## A screen of crystals of space group P4/nmm by band gap

To find which of 8 crystals of space group P4/nmm reached a band gap of 1.9 eV, within 0.1 eV, candidates were calculated singly with PBE+D3 in CP2K 2026.2. The atomic positions and cells came from an earlier relaxation with PBE.

Before the search, the mean atomic mass was on hand for all candidates:

```
candidate  mean atomic mass (u)
BaZnSbF                    85.9
BaZnAsF                    74.2
BaZnNF                     58.9
CuBiSeO                    91.9
BaZnPF                     63.2
CsLiBr2                    74.9
MgAgSb                     84.6
MgSnO2                     43.8
```

For crystals of space group P4/nmm, earlier results suggested that a higher mean atomic mass usually meant a smaller band gap, so the search followed that lead. The first candidate was BaZnSbF, with a band gap of 0.0 eV. That was too low, so the next candidate had a lower mean atomic mass: BaZnNF, with 58.9 u. It gave 1.5 eV. The result fell short, so a crystal with a lower mean atomic mass came next. MgSnO2, at 43.8 u, gave 1.9 eV. The match was close enough to 1.9 eV, and the search among the crystals ended with this one.